Using MACE and MACE-MPA-0, we sought the biaxial strain in the (001) plane at which the density of TaAs (I4_1md) comes to 12.31 g/cm³, with a tolerance of 0.01 g/cm³. We can run at -1, -0.5, 0, +0.5 and +1 % and at no other setting.

A first calculation at 0 % yields 12.17 g/cm³. The current value is too low. Stretching a crystal usually lowers its density, so -1 % is the next choice, and it gives 12.30 g/cm³. The target, 12.31 g/cm³, is met within tolerance, and the search ends.